We look for the strain along [0001] under uniaxial stress that brings the mean nearest-neighbour distance of ZrTe (WC type) to 2.886 Å, with a tolerance of 0.001 Å. The calculations use PBEsol as implemented in the unnamed plane-wave code. The choice is restricted to the settings -2.4, -1.2, 0, +1.2 and +2.4 %, since runs are possible at these values only.

A first calculation at 0 % yields 2.892 Å. It is well established that stretching a crystal usually moves its atoms apart. With the current value too high, the sensible next choice is -1.2 %, and it yields 2.886 Å. That is within the tolerance, so the search stops here.